For AgW3 (P2/m), the lattice parameter a is to be brought to 2.6664 Å, within 0.0010 Å, by choice of pressure. Each run is a calculation with rev-vdW-DF2 in CP2K. The calculations are restricted to the settings 0, 2.5, 5 and 7.5 GPa.

First run: 0 GPa, result 2.6892 Å. The last result is too high, and pressure usually shortens the lattice parameters. Accordingly, 5 GPa is tried next. It yields 2.6734 Å. Fitting a straight line to the last two runs gives roughly 7.2 GPa. The closest setting is 7.5 GPa, where the value is 2.6660 Å. This meets the target 2.6664 Å within the tolerance. The search ends, having taken three runs.